**Searching crystals with the zinc-blende structure for a chosen maximum zone-centre phonon frequency without LO shift**

This search goes through 9 crystals with the zinc-blende structure to find one with a maximum zone-centre phonon frequency without LO shift of 293.10 cm⁻¹, within 30.00 cm⁻¹. The maximum zone-centre phonon frequency without LO shift is calculated with HSE06 in VASP 6.6.1, one candidate at a time. From earlier calculations we already know the volume per atom of each candidate. The table lists them.

```json
[
  {"candidate": "InP", "volume per atom (Å³)": 25.671},
  {"candidate": "BAs", "volume per atom (Å³)": 13.568},
  {"candidate": "ZnSe", "volume per atom (Å³)": 23.121},
  {"candidate": "BP", "volume per atom (Å³)": 11.533},
  {"candidate": "SiGe", "volume per atom (Å³)": 21.344},
  {"candidate": "CdTe", "volume per atom (Å³)": 35.330},
  {"candidate": "BN", "volume per atom (Å³)": 5.821},
  {"candidate": "AlSb", "volume per atom (Å³)": 29.373},
  {"candidate": "CdSe", "volume per atom (Å³)": 29.046}
]
```

What do earlier results for crystals with the zinc-blende structure tell us? Mostly, a larger volume per atom goes together with a lower maximum zone-centre phonon frequency without LO shift, and we will let this guide the choice. As a first try, CdSe gives 163.23 cm⁻¹. That falls short, so the next candidate is InP, with a smaller volume per atom of 25.671 Å³. Its result is 299.47 cm⁻¹. That value is close enough to the target of 293.10 cm⁻¹, and this crystal is the one the search was after. It took two runs.